# Adjusting the band gap of La2HfPbO6 (R-3) by pressure

The aim is to find the pressure at which the band gap of La2HfPbO6 (R-3) reaches 2.58 eV, within 0.02 eV. This is determined by calculations with r2SCAN in VASP 6.6.1. The set of admissible settings is restricted to 0, 1.5, 3 and 6 GPa.

The search begins at 6 GPa, where the result is 2.29 eV. With the first run placed at the limit of the range and its value below the target, the choice of direction is fixed. The workflow proceeds to 1.5 GPa, for which the result is 2.58 eV. This result is within the tolerance, and the search ends after two runs.